This section determines the share of F replaced by H that brings the reflectance at 589 nm of CaF2 (fluorite) to 4.83 %, to within 0.20 %, using r2SCAN (shifted to the r2SCAN0 gap) as implemented in VASP. Calculations are available only at the settings 0, 37.5, 50, 87.5 and 100 %.

The initial run is made at 100 % and gives 8.68 %.

First run: extreme setting, value too high. Only the settings on one side remain, so 87.5 % comes next. Result: 7.97 %.

A straight line through the last two runs reaches the target at about 32 %. The nearest available setting is 37.5 %, which gives 4.48 %.

The target is bracketed by the runs at 37.5 % and 87.5 %. A calculation at 50 %, in between, gives 4.93 %.

This is close enough to the target of 4.83 %, and the search stops.